**Finding the pressure that gives Sn (hcp) a target mean nearest-neighbour distance**

At which pressure does the mean nearest-neighbour distance of Sn (hcp) come to 3.261 Å, within 0.003 Å? Calculations with WC in GPAW 26.7.0 answer the question. A run is possible at 0, 1.5, 3 and 4.5 GPa, and at no setting in between or beyond.

A first run at 0 GPa returns 3.308 Å. The value so far is too high. Since pressure usually brings the atoms closer together, the search moves to 3 GPa, which gives 3.263 Å. This value falls within the tolerance of the target, so the search ends here after two runs.